### Search for the pressure that gives CdS (P6_3mc) a target mean nearest-neighbour distance

The question is at which pressure the mean nearest-neighbour distance of CdS (P6_3mc) reaches 2.5250 Å, within 0.0030 Å. Calculations with PBE in the unnamed code answer it. Calculations can be performed at 0, 1.5, 3 and 4.5 GPa and at no other setting.

The first run is made at 0 GPa. It gives 2.5662 Å. The current value is too high. It is known that pressure usually brings the atoms closer together. The next setting is chosen on that basis. The run uses 3 GPa. It gives 2.5237 Å. The tolerance is met. The search concludes with two runs in total. Interpolating between the runs gives about 2.91 GPa for exactly 2.5250 Å.